Matching a target longitudinal speed of sound within a set of crystals of space group R3m

Using MACE-MPA-0 in MACE 0.3.16, we work through 11 crystals of space group R3m, one at a time, in search of a longitudinal speed of sound of 8.2 km/s within 0.1 km/s. The table below collects the mean nearest-neighbour distance of every candidate from earlier calculations.

```
candidate	mean nearest-neighbour distance (Å)
AuSbTe2	2.900
Ge2SnC	2.159
TaAlWC	2.308
Al2PN	2.030
Ti2TaNbCo8	2.492
AlNiCu2	2.492
LaCeZn17	2.657
CuGeAsS	2.311
ZrHfNO	2.233
Al8SbP7	2.389
TiNbSiC	2.283
```

Among crystals of space group R3m, a larger mean nearest-neighbour distance mostly goes with a lower longitudinal speed of sound, according to earlier results. The search uses this to pick the next candidate.

We calculate TiNbSiC first and obtain 6.8 km/s. The result is too low. A smaller mean nearest-neighbour distance points to Al2PN, with 2.030 Å, and the calculation gives 8.2 km/s. The result matches the target within the tolerance, which identifies this crystal as the one sought.